Problem: at which biaxial strain in the (010) plane does the in-plane stress of HfTi2N3 (C2/m) reach 4.80 GPa, to within 0.60 GPa? We answer this with r2SCAN calculations in VASP 6.6.1. Keep in mind that calculations are available only at -1, -0.5, +0.5 and +1 %, so the answer has to be one of these settings.

At -0.5 %, the first calculation yields -3.28 GPa.

So far the result is too low. Recall that more stretching needs more tensile stress. Following that, we try +1 % next and obtain 5.82 GPa.

The target lies between the results at -0.5 % and +1 %, so we try +0.5 %, which lies between them. It gives 3.02 GPa.

The search ends without a match. The neighbouring settings +0.5 % and +1 % give results on either side of 4.80 GPa, and both fall outside the tolerance. Of the two, +1 % comes closest, at 5.82 GPa. Interpolating linearly between them puts the target at about +0.82 %.